**Adjusting biaxial strain in the (001) plane to reach a target mean nearest-neighbour distance in Mo4Te3Se5 (Pm)**

For Mo4Te3Se5 (Pm), the biaxial strain in the (001) plane is varied until the mean nearest-neighbour distance comes to 2.5716 Å within 0.0004 Å, with each run calculated by PBE+D3(BJ) in the unnamed plane-wave code. For now, the runs are limited to the settings -1.5, -1, -0.5 and 0 %.

A first run at 0 % comes out at 2.5744 Å. So far the result is too high. It is known that stretching a crystal usually moves its atoms apart. Following this, the search moves to -0.5 % and obtains 2.5715 Å. With this result inside the tolerance, no further runs are needed. For exactly 2.5716 Å, the interpolated setting is about -0.483 %.